This search addresses the strain along [100] under uniaxial stress at which WMoN2 (Pmm2) attains a uniaxial stress of 4.042 GPa (tolerance 0.400 GPa), using SevenNet at the SevenNet-0 level. Runs could be performed at -1.5, -0.75, +0.75 and +1.5 % only.

An initial run at -0.75 % yields -2.337 GPa. The value obtained so far was too low. Since more stretching needs more tensile stress, the search was moved to +1.5 %, where 3.847 GPa was obtained. The result falls within the tolerance, and the search was terminated at this point.